Calculations in GPAW with HSE06@PBE give the minimum direct gap of one candidate at a time. The search covers 11 crystals that contain antimony. The target is 1.078 eV, within 0.100 eV. The geometry was not relaxed here. That step used PBE beforehand. Each candidate comes with a known mean atomic mass:

| candidate | mean atomic mass (u) |
|---|---|
| Bi2Sb2Te5Se (Pm) | 138 |
| SiSbAsO7 (P6_3) | 34 |
| KSb (P2_1/c) | 80 |
| Na3SbSe3 (P2_13) | 61 |
| Tl3SbCl6 (Fm-3m) | 95 |
| K3BiSbCl9 (P3m1) | 55 |
| BiSbS3 (Cc) | 85 |
| Al2Ga2InSb5 (Imm2) | 92 |
| LiSbTe2 (R-3m) | 96 |
| KSbS2 (C2/c) | 56 |
| Sb4PClO4 (C2/m) | 62 |

A rule from earlier results applies to crystals that contain antimony. Those with a higher mean atomic mass mostly have a smaller minimum direct gap. So the mean atomic mass guides the choice. We start with KSbS2. The result is 2.396 eV. Too high. We move to a higher mean atomic mass and pick BiSbS3 (85 u). The result is 2.256 eV. The value is above the target. Next is LiSbTe2, with a higher mean atomic mass of 96 u. It gives 1.120 eV. Close enough. This is the crystal with a result near 1.078 eV, and no more candidates are needed.